Task: find the pressure that brings the volume per atom of GaBiTeSe2 (P3m1) to 26.68 Å³. The result may deviate by 0.05 Å³. We compute with rev-vdW-DF2 in VASP 6.6.1. The search is limited to the settings 0, 0.5, 1 and 1.5 GPa.

First run: at 0 GPa, the value is 27.07 Å³.

The value so far is too high. We know that pressure lowers the volume per atom. The next setting is therefore 0.5 GPa. It gives 26.70 Å³.

This is within the tolerance. The search ends.